The question here is at which share of Al replaced by Ga the volume per atom of Al2AsP (R3m) reaches 21.663 Å³, within 0.010 Å³. We answer it with PET-MAD-S 1.6 calculations in UPET. Only a fixed set of settings is available for runs, namely 0, 16.7, 66.7, 83.3 and 100 %.

The first result, at 0 %, is 21.700 Å³.

The first run already used the setting at one end of the range, and the result came out too high. That leaves only the settings on one side, so the next run uses 16.7 %, which gives 21.664 Å³. With that, the result is inside the tolerance and no further runs are needed.